The task is to find, among 9 crystals that contain zinc, one with a volume per atom of 10.261 Å³ ± 0.500 Å³. Candidates are calculated one after another with CHGNet 0.3.0 in the chgnet package. The mean atomic mass of each candidate is already known and is listed below.

| candidate | structure | mean atomic mass (u) |
|---|---|---|
| Zn2SiSnO6 | R3 | 37.4 |
| MnZn | CsCl type | 60.2 |
| ZnCu2GeSe4 | I-42m | 72.6 |
| LaZnPO | P4/nmm | 62.8 |
| ZnTe | wurtzite | 96.5 |
| Zn3Ni3Au2 | P-4m2 | 95.8 |
| Zn3SeS2 | R3m | 56.5 |
| ZnCdO2 | P4/mmm | 52.4 |
| ZnCdSeS | Pmm2 | 72.2 |

In earlier results for crystals that contain zinc, those with a higher mean atomic mass mostly also had a larger volume per atom. This trend is used to decide which candidate to try next.

Starting with ZnCdSeS, the calculated volume per atom is 24.729 Å³. The value is too high, so the search turns to a lower mean atomic mass: Zn2SiSnO6, at 37.4 u, gives 10.237 Å³. This crystal is the one that was looked for, so the search ends here.